Search for the pressure that yields a target mean nearest-neighbour distance in Ga3B2SbAs3N3 (P31m)

For Ga3B2SbAs3N3 (P31m), the pressure yielding a mean nearest-neighbour distance of 1.892 Å to within 0.001 Å is sought. PBEsol calculations with VASP are used for this purpose. The accessible settings were limited to 0, 1.5, 3 and 4.5 GPa, and no intermediate values were considered.

The search is started at 0 GPa, where 1.905 Å is obtained. 3 GPa was tried next, because the value so far was too high and pressure usually brings the atoms closer together. It gave 1.892 Å. The result falls within the tolerance, and the search was terminated at this point.